Our goal is a crystal with a minimum direct gap of 3.682 eV, allowing 0.200 eV either way. There are 9 crystals with the rock-salt structure to choose from, and each calculation, done with G0W0@PBEsol in VASP, covers one of them. Keep in mind that the geometries come from an earlier relaxation with r2SCAN.

The candidates and their known mean atomic mass are as follows.

```
candidate  mean atomic mass (u)
BaSe                      108.2
SrS                        59.8
CaSe                       59.5
NaBr                       51.4
CsF                        76.0
PbS                       119.6
BaTe                      132.5
BaS                        84.7
LiBr                       43.4
```

This trend holds for crystals with the rock-salt structure in earlier results: a higher mean atomic mass mostly comes with a smaller minimum direct gap. It helps us decide which candidate to try.

Starting with PbS, we get 0.752 eV. Being below the target, the result points to a lower mean atomic mass. For BaS (mean atomic mass 84.7 u), the calculation gave 3.622 eV. That matches the target of 3.682 eV, so the search ends with this crystal.